Identifying a crystal with a prescribed density among crystals of two elements

Calculations with PBE in VASP are used to find, among 12 crystals of two elements, a crystal with a density of 6.229 g/cm³, within 0.200 g/cm³. The candidates are treated one at a time. Values of the mean atomic mass, available beforehand for every candidate, are collected in the table below.

| candidate | mean atomic mass (u) |
|---|---|
| HfB (P6_3/mmc) | 94.7 |
| BiP (rock salt) | 120.0 |
| ScH2 (I4_122) | 15.7 |
| ZnS (zinc blende) | 48.7 |
| Be3Al2 (Cmmm) | 16.2 |
| GaP2 (rutile) | 43.9 |
| Rb2Si (P4_2/mnm) | 66.3 |
| Nb3W (ReO3 type) | 115.6 |
| PtSe3 (P6_3/mmc) | 108.0 |
| ZnO4 (Pm-3m) | 25.9 |
| Ti3Sb4 (Pm-3m) | 90.1 |
| Cr2O3 (R-3c) | 30.4 |

Earlier results for crystals of two elements show that those with a higher mean atomic mass mostly also have a higher density. This tendency guides the choice of candidates here.

The calculation for ZnO4, taken first, gives 4.684 g/cm³. Since the result falls short of the target, the next candidate is chosen with a higher mean atomic mass. This is GaP2, with a mean atomic mass of 43.9 u, and its calculation yields 3.571 g/cm³. This departs from the rule of thumb: the result for GaP2 lies further from the target, so factors other than the mean atomic mass must also play a part. Since the result falls short of the target, the next candidate is chosen with a higher mean atomic mass. This is Ti3Sb4, with a mean atomic mass of 90.1 u, and its calculation yields 6.161 g/cm³. This crystal is therefore the one that was sought, and the search ends after three runs.